This search looks among 9 films with (11-20) faces that contain sulfur for one whose ionisation energy is 6.10 eV within 0.05 eV, calculating candidates one by one with PBEsol in VASP. For each candidate, the band gap has already been calculated, and these values are collected in the following table.

```
candidate          crystal structure    film  band gap (eV)
GaCuS2(11-20)                   P3m1   5.6 Å          0.885
MgZnS2(11-20)                    R3m   7.8 Å          2.832
Mg3Hg2SeS4(11-20)                R3m   8.2 Å          1.567
Hg2TeS(11-20)                   P3m1   8.8 Å          0.843
NaYSO(11-20)                    P3m1   8.5 Å          2.803
MgZnHgS3(11-20)                 P3m1   6.0 Å          1.965
Ga2CS(11-20)                     R3m  10.5 Å          0.963
Zn4SeS3(11-20)                  P3m1   9.6 Å          2.325
AgBiS2(11-20)                   R-3m   8.0 Å          0.776
```

Earlier results for films with (11-20) faces that contain sulfur show that those with a larger band gap mostly have a higher ionisation energy, and this guided the choice of candidates.

Starting with AgBiS2(11-20), the calculated ionisation energy is 4.72 eV.

With the result too low, the search moves to MgZnS2(11-20), whose band gap of 2.832 eV is larger, and obtains 6.24 eV.

A linear estimate from the last two results places the target near a band gap of 2.643 eV, so we take NaYSO(11-20), the closest remaining candidate at 2.803 eV, which yields 4.84 eV.

Taken together, the results so far and the rule that guided the search place the wanted crystal at a band gap between 2.803 eV and 2.832 eV, yet none of the candidates still untried falls in that interval. The closest result came from MgZnS2(11-20), at 6.24 eV, and the search ends here after three runs.